Calculations with PBEsol in GPAW 26.7.0 determine the pressure at which the volume per atom of Si2GeC (Cm) comes to 14.594 Å³, within 0.080 Å³. The available settings are limited to 0, 4, 8 and 16 GPa.

The first run, at 0 GPa, gives 15.047 Å³.

So far the value was too high. The next setting, 8 GPa, lies on the side indicated by the fact that pressure lowers the volume per atom. Its result was 14.146 Å³.

A straight line through the last two runs reaches the target at about 4.0 GPa. The nearest available setting, 4 GPa, gives 14.557 Å³.

This is within the tolerance. The search ends after three runs.

The complete sequence of runs is given in the following table.

\begin{tabular}{lr}
\hline
pressure (GPa) & volume per atom (Å³) \\
\hline
0 & 15.047 \\
8 & 14.146 \\
4 & 14.557 \\
\hline
\end{tabular}